Which of the crystals that contain gallium meets a target bulk modulus?

From a pool of 12 crystals that contain gallium, one candidate at a time is calculated with r2SCAN in the unnamed plane-wave code, with the goal of finding a bulk modulus of 246.3 GPa to within 7.0 GPa. The table below gives the formation energy of each candidate, taken from previous calculations.

| candidate | structure | formation energy (eV/atom) |
|---|---|---|
| GaIn3Sb2P2 | Cmm2 | -0.26 |
| Mg2GaAgSe4 | I-42m | -1.00 |
| Ti2GaNi2P | R3m | -0.79 |
| ScGa2N3 | Imm2 | -0.99 |
| Cs2LiGaH4F2 | C2/m | -1.22 |
| AlGaO3 | R32 | -2.68 |
| Ta3GaRu2 | P4/mmm | -0.27 |
| AlGaAu2O4 | R-3m | -1.70 |
| ZnGaCuS3 | Cm | -0.80 |
| ScAl2GaO6 | R3 | -3.10 |
| AlGaTeO6 | P-42_1m | -2.02 |
| Lu5Y2GaN8 | P4/mmm | -1.74 |

In the case of crystals that contain gallium, earlier work shows that a higher formation energy is largely associated with a lower bulk modulus, and the search is steered accordingly.

We begin with Lu5Y2GaN8, for which the bulk modulus is 180.6 GPa. Since the result lies below the target, the next candidate should have a lower formation energy. The choice is AlGaO3 (-2.68 eV/atom), giving 246.2 GPa. As this matches the target within the tolerance, the crystal sought has been found and the search terminates.